Using VASP 6.6.1 with PBEsol, I determine at which pressure the lattice parameter a of BAs (zinc blende) is 4.715 Å, to within 0.006 Å. I can run the calculations only at the following settings: 0, 3, 6, 9 and 12 GPa.

I begin with a run at 9 GPa and obtain 4.688 Å.

The last run left the value too low. Given that pressure usually shortens the lattice parameters, the next setting should be 6 GPa. With it I get 4.715 Å.

This is close enough to 4.715 Å, so no further run is needed.